Our aim is a mean nearest-neighbour distance of 2.4882 Å for Ge7Sn (Amm2), within 0.0005 Å. The setting to vary is the strain along [100] under uniaxial stress, and each run is a PBEsol calculation in GPAW. Runs can be done at -2, -1, 0, +1 and +2 %, but not at any setting in between or beyond.

Our starting point is 0 %, which gives 2.4843 Å.

The value we have is too low, and we know that stretching a crystal usually moves its atoms apart. That points us to +1 %. This run gives 2.4867 Å.

Drawing a straight line through the last two points puts the target near +1.6 %, so we run at +2 %, the closest setting available, and get 2.4883 Å.

That meets the target of 2.4882 Å. The search is complete after three runs.

All runs from this study are collected in the following table, from first to last.

| strain (%) | mean nearest-neighbour distance (Å) |
|---|---|
| 0 | 2.4843 |
| 1 | 2.4867 |
| 2 | 2.4883 |